Tuning the density of NiPtIr2Si4 (Pm) by biaxial strain in the (100) plane

To find the biaxial strain in the (100) plane at which NiPtIr2Si4 (Pm) had a density of 11.4 g/cm³, within 0.1 g/cm³, a series of PBEsol calculations was run in VASP. Runs were possible at -1.2, 0, +1.2 and +2.4 % and at no intermediate or further settings.

The search began at 0 %, which gave 11.2 g/cm³. Because stretching a crystal usually lowers its density, and the value obtained so far was too low, the appropriate next setting was -1.2 %. It gave 11.4 g/cm³. The result lay within the tolerance of the target, so the search for 11.4 g/cm³ was complete after two runs.